The aim was to find the pressure at which the density of Sn (diamond) reached 5.17 g/cm³, within 0.06 g/cm³. Calculations with PBE in the unnamed plane-wave code were used. Runs were possible only at -1, 0, 0.3, 0.7, 1.5, 3, 5, 7.5 and 10 GPa.

A first calculation at 0 GPa returned 5.35 g/cm³. The value so far was too high. Since pressure raises the density, the next run used -1 GPa, which gave 5.19 g/cm³. This was close enough to 5.17 g/cm³ to end the search. In total it took two runs.